**Share of Ce replaced by Zr as a handle on the mean nearest-neighbour distance of CeO2 (fluorite)**

The goal is to find the share of Ce replaced by Zr at which the mean nearest-neighbour distance for CeO2 (fluorite) comes to 2.35 Å, within 0.01 Å. I ran r2SCAN calculations in the unnamed code at several settings. Runs are limited to 0, 25, 75 and 100 %, and no other settings are available.

I started at 100 % and got 2.20 Å.

Since the first run used an extreme setting and its value was too low, the search can only move one way from there. The next run, with 25 %, gave 2.27 Å.

Right direction, not enough distance. Going further to 0 % gives 2.35 Å.

This one is inside the tolerance, which ends the search.